Target: a distance to the site's neighbours of 1.6333 Å for CaCu2O3 (Pmmn), within 0.0030 Å. Variable: share of O replaced by H. Method: PET-OMat-S in UPET 0.3.1. Runs are possible only at the following settings: 0, 4.17, 8.33 and 16.67 %.

The first run, at 16.67 %, gives 1.6188 Å. The first run used the outermost setting and gave a value that is too low. Only settings on one side remain, so the next run uses 4.17 %. It gives 1.6340 Å. This meets the target of 1.6333 Å within the tolerance, and the search is complete after two runs.